# Finding the pressure that gives SrGeO3 (R32) a target minimum direct gap

The question is at which pressure the minimum direct gap of SrGeO3 (R32) reaches 1.73 eV, within 0.03 eV. I answered it with LDA calculations in SIESTA 5.4.2. Before these calculations, the structures had been relaxed with a different method, PBE. The choice is limited to 0, 5, 10, 15 and 20 GPa, so any answer has to be one of those.

Starting at 20 GPa, the run gives 2.04 eV. Too high on the first try, and that try was already at one end of the range. So the remaining candidates all lie on one side, and the next run uses 10 GPa, giving 1.75 eV. That is within the tolerance, so the search stops here.